The aim of this search is to find the share of Se replaced by Te at which the formation energy of Ge4Se3S (Pm) reaches -0.182 eV/atom, within 0.007 eV/atom. Each run is an rVV10 calculation in the unnamed plane-wave code. Runs are available only at the following settings: 0, 33.3, 66.7 and 100 %.

The starting point is 100 %, and the result there is -0.165 eV/atom.
Because the first run was made at an extreme setting and came out too high, every remaining choice lies on one side of it. The workflow therefore moves to 33.3 %, and this run returns -0.239 eV/atom.
The target falls between the results for 33.3 % and 100 %, so a setting between them is chosen next: 66.7 %, which gives -0.183 eV/atom.
This result is within the tolerance, so the search ends here.
An interpolation between the runs puts the point of exactly -0.182 eV/atom at about 68.6 %.